The target was a volume per atom of 31.38 Å³ for Ga2SnTe (I-42d), within 0.03 Å³, reached by varying the strain along [100] under uniaxial stress. The calculations used PET-OMat-S in UPET 0.3.1. Runs were possible only at -1.5, 0, +1.5 and +3 %.

At 0 %, the first run gave 31.43 Å³. The last value came out too high. As stretching a crystal usually gives it more volume, the appropriate side was clear, and -1.5 % produced 31.30 Å³. Between -1.5 % and 0 %, adjacent among the available settings, the result passed through 31.38 Å³. Neither run was within the tolerance, however. The best was 0 % (31.43 Å³). Linear interpolation placed the target at roughly -0.6 %.